A search among crystals that contain palladium for a given maximum atomic spin moment

This search looks among 15 crystals that contain palladium for one with a maximum atomic spin moment of 2.82 μB, within 0.10 μB. Candidates are calculated one by one with PBE in FLEUR. Relaxation of the structures was done earlier, with PBEsol.

For each candidate, earlier calculations provide the density of states near the Fermi level. These values are given in the table.

```
candidate	structure	DOS within 0.2 eV of the Fermi level (states/eV per atom)
FeCoNi3Pd3	P-4m2	1.193
CoPd	WC type	0.996
Ni2Pd	P-3m1	1.615
Fe3Pd	Cu3Au type	1.086
MnFePd6	Fm-3m	0.794
Fe5Co4Pd	P4/m	0.907
Fe2CoPd	Pmmm	0.986
NiPd	WC type	1.933
FeCoPdRu	Pmmm	1.247
MnPd2Pt2Ru3	Pmmm	1.204
MnFeNi3Pd3	P4mm	0.681
Co4NiPd3	Amm2	1.004
Fe2Ni2PdPt3	Pmm2	0.867
MnFe2Ni2Pd3	Amm2	0.912
CoPd2Pt	P2/m	1.320
```

Among crystals that contain palladium, a higher density of states near the Fermi level mostly goes with a smaller maximum atomic spin moment. This follows from earlier results and guides the search.

We start with CoPd2Pt, which gives 2.07 μB.

This is under the target. Next is Fe3Pd, with a lower density of states near the Fermi level of 1.086 states/eV per atom. The result is 2.70 μB.

A linear estimate from the last two results gives a density of states near the Fermi level of about 1.041 states/eV per atom. The closest remaining candidate is Co4NiPd3, at 1.004 states/eV per atom. It gives 1.88 μB.

For Co4NiPd3, the value moved away from the target. The rule of thumb fails here, and the density of states near the Fermi level alone does not decide the result. The search continues. Since the value is too low, we move to a lower density of states near the Fermi level. The candidate is MnFeNi3Pd3 (0.681 states/eV per atom), which gives 3.68 μB.

The last two results, on a straight line, put the target near 0.835 states/eV per atom in density of states near the Fermi level. The nearest remaining candidate, Fe2Ni2PdPt3 (0.867 states/eV per atom), gives 3.13 μB.

A straight line through the last two points suggests a density of states near the Fermi level of about 0.972 states/eV per atom. The candidate left that comes nearest is Fe2CoPd, with 0.986 states/eV per atom. It gives 2.73 μB.

The value fits the target within the tolerance. The search ends after six runs.